Searching crystals of space group R3m that contain phosphorus for a crystal of given transverse speed of sound

The task is to find which of 10 crystals of space group R3m that contain phosphorus reaches a transverse speed of sound of 1.42 km/s ±0.08 km/s. Candidates are run one by one with PET-OMat-S+D3(BJ) in UPET.

Here are the candidates with their volume per atom, taken from earlier calculations:

| candidate | volume per atom (Å³) |
|---|---|
| AlGa4As3P2 | 21.78 |
| InBSbP | 21.58 |
| Ga3In2P5 | 22.30 |
| Al2PN | 14.78 |
| AlInBiP | 28.66 |
| Al4AsP3 | 20.85 |
| Rb4CdAsP | 40.71 |
| Al4GaAs4P | 22.26 |
| InBAsP | 19.26 |
| Al3In2AsP4 | 22.75 |

Among crystals of space group R3m that contain phosphorus, those with a larger volume per atom have mostly had a lower transverse speed of sound in earlier results. That guides which candidate to try. First candidate Al4AsP3, result 4.03 km/s. Since the value is too high, the next candidate is Rb4CdAsP, whose volume per atom is larger (40.71 Å³). Result: 1.39 km/s. So this one matches 1.42 km/s, and the search ends here.